### The minimum direct gap of LiI (rock salt) and the biaxial strain in the (001) plane that delivers it

The aim here is to find the biaxial strain in the (001) plane at which LiI (rock salt) has a minimum direct gap of 4.375 eV, give or take 0.006 eV, using calculations with PBE+D3 in CP2K 2026.2. The choice is limited, as the calculations can be carried out only at -1.5, -0.75, 0, +0.75 and +1.5 %.

At 0 %, the starting point, the result is 4.362 eV.

This is below the target, but one run alone cannot say in which direction to move. A second run at -0.75 % gives 4.378 eV.

This falls within the tolerance of the target, and the search ends after two runs.